## Candidates among films that contain titanium for a chosen ionisation energy

The aim is to find which of 11 films that contain titanium has an ionisation energy of 7.182 eV, to within 0.080 eV. The ionisation energy is calculated for one candidate at a time with PBEsol in VASP. Each candidate's band gap is already known from earlier work and is given in the table below.

| candidate | crystal structure | film | band gap (eV) |
|---|---|---|---|
| CaTiO3(001) | Pnma | 10.7 Å | 2.7 |
| TiWO5(100) | Pmn2_1 | 9.4 Å | 1.0 |
| TiSnO4(010) | Cmmm | 10.0 Å | 1.6 |
| Hf2Ti2TeO7(100) | – | 12 Å, Te at the surface | 0.5 |
| TiWO4(100) | Imm2 | 8.0 Å | 0.2 |
| HfTiSeO3(001) | – | 7 Å, Se at the surface | 1.3 |
| BaSrTiSnO6(100) | I-4 | 8.5 Å | 2.3 |
| HfTiO4(001) | C2/m | 7.2 Å | 3.1 |
| TiSiO4(100) | Cmmm | 6.2 Å | 3.2 |
| Sr2TiSnO6(100) | I4/m | 5.6 Å | 3.1 |
| KLaTi2O6(100) | I-42m | 8.2 Å | 2.3 |

Candidates are picked using a trend seen in earlier results for films that contain titanium, where a larger band gap mostly goes with a higher ionisation energy. The first candidate is CaTiO3(001), with an ionisation energy of 6.186 eV. Too low, so TiSiO4(100) is chosen next for its larger band gap of 3.2 eV. Its result is 7.825 eV. As the result is too high, the search moves to a smaller band gap, choosing HfTiO4(001) (3.1 eV). This gives 7.189 eV. This is the crystal being sought, so the search ends here.